### Finding the biaxial strain in the (0001) plane that gives MgTe (wurtzite) a target strain normal to the plane

I look for the biaxial strain in the (0001) plane at which the strain normal to the plane of MgTe (wurtzite) comes to -2.144 %, within 0.200 %, using r2SCAN+D3(BJ) in VASP. I can give results for -2.4, -1.2, +1.2 and +2.4 % only, since these are the settings at which runs are possible.

At -2.4 %, the first result is 2.026 %. Because a crystal that is stretched in a plane usually gets thinner across it and the current value is too high, the next setting to try is -1.2 %. It gives 1.006 %. A straight line through the last two runs reaches the target at about +2.5 %. The nearest available setting is +2.4 %, which gives -2.017 %. It meets the target of -2.144 % within the tolerance, so I made no further runs.

Here is the complete set of runs, in the sequence in which I performed them.

```
strain (%)  normal strain (%)
-2.4                    2.026
-1.2                    1.006
2.4                    -2.017
```